### Finding the strain along [001] under uniaxial stress that gives ZrHfO4 (P-4m2) a chosen density

In this part I wanted to find out at which strain along [001] under uniaxial stress the density of ZrHfO4 (P-4m2) reaches 7.84 g/cm³, within 0.02 g/cm³. To answer this I ran calculations with revPBE in GPAW. I could only run the calculations at 0, +1.2, +2.4 and +3.6 %.

I started at 0 % and got 7.95 g/cm³. The value so far was too high. Since stretching a crystal usually lowers its density, I moved to +2.4 %, which gave 7.79 g/cm³.

A linear estimate from the last two runs put the target at about +1.7 %. I could not use that value exactly, so I ran +1.2 % instead and obtained 7.87 g/cm³. I found no setting that works. The neighbouring settings +1.2 % and +2.4 % give results on either side of 7.84 g/cm³, yet both are outside the tolerance. Of the two, +1.2 % comes closest with 7.87 g/cm³, and a linear estimate puts the target at about +1.7 %.